Suppose we want the strain normal to the plane of Co2Pd (CdI2 type) to be −1.048 %, within 0.100 %. At which biaxial strain in the (0001) plane does this happen? We find out through calculations with LDA, run in VASP. Only -1.5, -0.75, +0.75 and +1.5 % are available as settings for the runs, and any answer must be chosen from among them.

We begin with a first run at −0.75 %, which gives 0.503 %. Because the current value is too high, we need to push it the other way. Here a basic physical fact helps: a crystal that is stretched in a plane usually gets thinner across it. Following it, we choose +1.5 % and obtain −0.999 %. The result lies within the tolerance, which means the search is finished. Reaching −1.048 % took two runs.